Question: which pressure gives TaSi5Ge6 (P-4m2) a lattice parameter c of 17.330 Å, within 0.010 Å? It is answered by runs with PET-OMat-S in UPET 0.3.1. Only the following settings are available: 0, 2, 4 and 6 GPa.

To begin, 0 GPa is tried, giving 17.429 Å.

Next step: 2 GPa, chosen because the value is too high and pressure usually shortens the lattice parameters. This run gives 17.332 Å.

Since this lies within the tolerance of the target value, no further runs are needed.